Finding the pressure that gives Sn2Se6C (C222) the wanted lattice parameter c

Which pressure gives Sn2Se6C (C222) a lattice parameter c of 7.180 Å, within 0.007 Å? Calculations with PBE in VASP 6.6.1 will tell us. The runs available to us cover 0, 1.5, 3 and 4.5 GPa, and nothing in between.

First we try 3 GPa, which gives 7.211 Å.
We are too high at this point. The physics helps here: pressure usually shortens the lattice parameters. So we move to 4.5 GPa, and that gives 7.179 Å.
Close enough to 7.180 Å, and the search ends after two runs.